Which of 14 crystals of space group Cmcm has a volume per atom of 11.19 Å³, within 1.00 Å³? Candidates are calculated one at a time with PBE in VASP. For guidance, the table gives the known mean atomic mass of every candidate.

```
candidate  mean atomic mass (u)
NiO                        37.3
As                         74.9
Mg                         24.3
BiTe3                     147.9
K3TaO3                     49.5
BeB                         9.9
P                          31.0
Ti2C                       35.9
SrHf2O5                    65.6
Rb                         85.5
Au                        197.0
TiC2                       24.0
CaIrO3                     56.1
NaH                        12.0
```

Earlier results for crystals of space group Cmcm show that those with a higher mean atomic mass mostly have a larger volume per atom. This guides the choice among the candidates.

The search starts with BeB, whose volume per atom comes out at 7.36 Å³. Since this falls short, a candidate with a higher mean atomic mass is chosen: TiC2 (24.0 u), which returns 8.19 Å³. A linear estimate from the last two results places the target near a mean atomic mass of 75.0 u. The closest remaining candidate is As (74.9 u), which gives 22.89 Å³. The linear estimate from the last two results is a mean atomic mass of about 34.4 u. Of the crystals left, Ti2C, at 35.9 u, is nearest, and it gives 11.27 Å³. This is the crystal we were looking for, so the search stops here.